For GaN (wurtzite), the strain along [11-20] under uniaxial stress is sought that gives a density of 5.88 g/cm³, with a tolerance of 0.01 g/cm³. All runs use PET-OMat-S in UPET 0.3.1. The protocol allows calculations at -1.2, 0, +1.2 and +2.4 % and at no intermediate or further settings.

The first run is made at 0 % and gives 5.91 g/cm³. At this stage the result is too high, and stretching a crystal usually lowers its density. Setting +2.4 % is therefore run next. It gives 5.84 g/cm³. A straight line through the last two runs reaches the target at about +1.0 %. The nearest available setting is +1.2 %, which gives 5.87 g/cm³. That lies within the tolerance, and no further runs are needed.